### Finding the biaxial strain in its plane that gives HfMoS4 (single layer) a chosen mean nearest-neighbour distance

For HfMoS4 (single layer), what biaxial strain in its plane gives a mean nearest-neighbour distance of 2.441 Å within 0.001 Å? Calculations with PBEsol, done in GPAW 26.7.0, will tell us. Runs were not possible at arbitrary settings. We could use 0, +0.75, +1.5 and +2.25 % and no others.

To start, we try 0 %, which gives 2.437 Å. The result so far is too low. Since stretching a crystal usually moves its atoms apart, the next setting should lie on the side that corrects this, so we ran +0.75 %, which gave 2.441 Å. The value is within the tolerance, which completes the search after two runs.